For Ga3AlAs4 (Cm), the question is which biaxial strain in the (001) plane gives a strain normal to the plane of 0.46 %, to within 0.09 %. It is answered with GFN1-xTB calculations in tblite. The available settings are limited to -1, -0.5, +0.5 and +1 %.

The search starts at -1 %, which gives 0.89 %. So far the value is too high. It is known that a crystal that is stretched in a plane usually gets thinner across it. Accordingly, +0.5 % is tried next and gives -0.43 %. A straight line through the last two runs reaches the target at about -0.51 %. The nearest available setting is -0.5 %, which gives 0.44 %. The result is close enough to the target, and no further runs are needed.